This section determines, by r2SCAN calculations in the unnamed plane-wave code, the pressure that brings the density of Mg (bcc) to 1.79 g/cm³ with a tolerance of 0.01 g/cm³. Runs may be carried out at -2, -1, 0, 0.3, 0.7, 1.5, 3, 5, 7.5 and 10 GPa, and at no other settings.

At 5 GPa, the starting point, the result is 1.99 g/cm³. The value so far is too high. Since pressure raises the density, the next setting lies on the side this indicates, and 0 GPa gives 1.79 g/cm³. This is within tolerance of the target, so the search ends here.